HgCdSe2 (P-4m2): finding the pressure that gives the wanted change in volume per atom

The question here is which pressure gives HgCdSe2 (P-4m2) a change in volume per atom of -6.4 %, within 0.2 %. I calculated it with PBEsol in CP2K 2026.2. Runs are possible at 1, 2, 3 and 4 GPa and at no other settings.

Starting at 3 GPa, I get -5.0 %. The value is above the target. To see which direction lowers it, I ran 2 GPa next and got -3.5 %.

Drawing a straight line through the last two results puts the target near 3.9 GPa. So next is 4 GPa, giving -6.4 %. That is close enough to -6.4 %, so I ended the search here.